This part concerns Ga2BAs2P (Imm2). Using PBEsol calculations in Quantum ESPRESSO 7.5, I search for the biaxial strain in the (001) plane at which its band gap is 0.167 eV, give or take 0.004 eV. My runs are restricted to 0, +1, +2 and +3 %.

My first calculation was at 0 %. The result is 0.252 eV. Since the first value, taken at one end of the available settings, was too high, the remaining candidates all lie on a single side. Next comes +2 %, and it gives 0.198 eV.

Drawing a straight line through the last two results, I estimate the target at roughly +3.1 %. I ran the closest available setting, +3 %, and got 0.170 eV. That is close enough to the target of 0.167 eV, and the search ends here.